This section records a search among 11 crystals that contain sodium for one with a formation energy of -0.929 eV/atom, within 0.080 eV/atom. Each candidate was calculated in turn with PBE in VASP 6.6.1. Values of the volume per atom from earlier calculations are available for all candidates. They are listed here.

```
candidate            volume per atom (Å³)
Na2VF6 (P-3m1)                       12.8
NaTa2Ag3Sb2O12 (R3)                  12.3
NaBiS2 (P4/mmm)                      23.3
KNaAu2 (P4/mmm)                      26.9
NaAgO (I4/mmm)                       17.9
NaNi2PdSb2 (Cmmm)                    19.2
KNaAg2Se2 (Cm)                       27.6
NaLiB2O4 (I-4)                        8.1
NaBiSO (I4_1md)                      19.7
NaSbO2 (C2/c)                        16.2
NaCrSeS (R3m)                        19.6
```

Among crystals that contain sodium, earlier results show that those with a larger volume per atom mostly have a higher formation energy. I used this to guide the choice.

1. A first run for NaBiS2 gives -0.652 eV/atom.
2. That is too high, so I turned next to a crystal with a smaller volume per atom: NaBiSO, whose volume per atom is 19.7 Å³. It gives -0.913 eV/atom.

I therefore take this crystal as the answer to the search, after two runs in total.